Setting the density of MgAu (CsCl type) by pressure

We need the pressure that brings the density of MgAu (CsCl type) to 11.0 g/cm³, within 0.1 g/cm³. Runs are made with PBE in SIESTA. The calculations cover 0, 4, 8 and 12 GPa. No other settings are available.

The first run is at 12 GPa. It gives 11.3 g/cm³. The value so far is too high. Since pressure raises the density, the next setting is 8 GPa. It gives 11.0 g/cm³. This falls within the tolerance, and the search is done.